The task is to find, among 11 crystals that contain arsenic, a crystal whose density of states near the Fermi level lies within 0.02 states/eV per atom of 0.55 states/eV per atom. Candidates are calculated one after the other with PW91 in VASP 6.6.1. Earlier calculations provide the volume per atom for every candidate, as listed in the table.

| candidate | volume per atom (Å³) |
|---|---|
| GaAs (rock salt) | 19.686 |
| Ga2InAsN2 (P3m1) | 16.905 |
| Al2InAsN4 (P-42m) | 13.066 |
| WBiAs (Pmn2_1) | 22.992 |
| CaAl2GaAs (P3m1) | 22.261 |
| Mg2AsH (P4/mmm) | 16.459 |
| Na2Re2AsP (P4mm) | 19.006 |
| GaInAs2 (P4/mmm) | 22.623 |
| InAs (rock salt) | 23.790 |
| GaAs (NiAs type) | 19.888 |
| Cd2AsH (P4/mmm) | 18.940 |

For crystals that contain arsenic, earlier results indicate that the volume per atom and the density of states near the Fermi level tend to rise together: a larger volume per atom mostly means a higher density of states near the Fermi level. The choice of candidates follows this.

The first candidate is GaInAs2, and its density of states near the Fermi level comes out as 0.40 states/eV per atom. With the value too low, a candidate with a larger volume per atom follows. InAs, whose volume per atom is 23.790 Å³, gives 0.61 states/eV per atom. The last two results, joined by a straight line, point to a volume per atom of about 23.457 Å³. Running WBiAs (22.992 Å³), the nearest remaining, gives 0.55 states/eV per atom. This is the crystal sought, since its result meets the target of 0.55 states/eV per atom.